### Search over biaxial strain in the (001) plane for the target density of GeSnN2 (Ima2)

At which biaxial strain in the (001) plane does the density of GeSnN2 (Ima2) come to 6.77 g/cm³, within 0.01 g/cm³? Calculations with PBEsol in VASP 6.6.1 answer this. The set of permitted settings is -2.25, -1.5, -0.75 and 0 %. Runs outside this set are not possible.

The first run, at 0 %, gives 6.61 g/cm³.

The current value is too low. Since stretching a crystal usually lowers its density, the next run uses -0.75 %. It gives 6.69 g/cm³.

A straight line through the last two runs reaches the target at about -1.50 %. The nearest available setting is -1.5 %, which gives 6.77 g/cm³.

This satisfies the tolerance, so no further runs are needed. Total: three runs.